# Finding the share of Mg replaced by Cd that gives Mg3Zn5O8 (Pm) its target formation energy

We want the share of Mg replaced by Cd at which the formation energy of Mg3Zn5O8 (Pm) comes to -1.68 eV/atom, give or take 0.03 eV/atom. Calculations with r2SCAN in VASP should tell us. The settings available for runs are 0, 33.3, 66.7 and 100 %, and only those.

The first run, at 0 %, gives -2.12 eV/atom.

Too low at the very first setting, which was already at the edge of the range. So the search can only continue on one side, and 66.7 % is the next stop. It returns -1.67 eV/atom.

That result is within the tolerance, which wraps up the search after two runs.